Which of 8 crystals that contain germanium has a maximum zone-centre phonon frequency without LO shift of 822.8 cm⁻¹, within 20.0 cm⁻¹? The maximum zone-centre phonon frequency without LO shift is calculated with PBEsol in GPAW, one candidate at a time.

The bulk modulus of each candidate, known from earlier calculations, is listed below.

| candidate | structure | bulk modulus (GPa) |
|---|---|---|
| GeCO4 | F-43m | 161.09 |
| CdGeCS | Pmm2 | 98.97 |
| TiSi3Ge4 | P-43m | 73.54 |
| MgGeN2 | R3m | 140.82 |
| ScTaGe4 | F222 | 128.84 |
| SiGe | Pmma | 81.70 |
| LaGe3 | Cu3Au type | 78.10 |
| CsNaGeBr6 | F-43m | 13.79 |

For crystals that contain germanium, earlier results link a higher bulk modulus to a higher maximum zone-centre phonon frequency without LO shift in most cases. The choice follows this rule.

1. The first candidate is TiSi3Ge4, with a maximum zone-centre phonon frequency without LO shift of 366.5 cm⁻¹.
2. The value falls short of the target, so the next candidate has a higher bulk modulus. ScTaGe4, at 128.84 GPa, gives 325.8 cm⁻¹.
3. Contrary to the rule of thumb, the result for ScTaGe4 moved away from the target, which shows that bulk modulus is not all that counts. Being below the target, this calls for a higher bulk modulus. GeCO4, at 161.09 GPa, gives 1258.0 cm⁻¹.
4. Following a linear estimate, the target should lie at a bulk modulus of about 146.03 GPa. No remaining crystal is closer to this than MgGeN2, at 140.82 GPa. Its result is 836.2 cm⁻¹.

This meets the target within the tolerance, so the search ends here with this crystal.